## Picking out one of the crystals of 5 elements with a given band gap

Here there are 8 crystals of 5 elements, and the goal is the one whose band gap comes to 3.0 eV, within 0.1 eV. Each candidate is calculated separately with BLYP, using Quantum ESPRESSO 7.5. The starting point is a set of structures relaxed with PBEsol, a different method from the one behind these results. Each candidate's mean atomic mass is already available, as listed here:

<table>
<tr><th>candidate</th><th>structure</th><th>mean atomic mass (u)</th></tr>
<tr><td>Ba2SrCdSiGe4</td><td>Cm</td><td>88</td></tr>
<tr><td>Ba2Sc4ZrNbO12</td><td>Pm</td><td>42</td></tr>
<tr><td>Ni4CuAgSnSb</td><td>I-4m2</td><td>81</td></tr>
<tr><td>YCd2BiBr2O4</td><td>Pm</td><td>75</td></tr>
<tr><td>KLaHfPbO6</td><td>F-43m</td><td>66</td></tr>
<tr><td>Ba2Sc4ZrHfO12</td><td>Pm</td><td>46</td></tr>
<tr><td>BaSr2CdSiGe4</td><td>Cm</td><td>83</td></tr>
<tr><td>KLaHfSnO6</td><td>F-43m</td><td>57</td></tr>
</table>

So, going by earlier results for crystals of 5 elements, a higher mean atomic mass mostly means a smaller band gap, and that is how the candidate is chosen.

Our first pick is KLaHfPbO6. It comes out at 2.8 eV. Since that is too low, KLaHfSnO6, with a lower mean atomic mass of 57 u, is next. Result: 3.0 eV. With that result, close to 3.0 eV, this crystal is the one the search was looking for.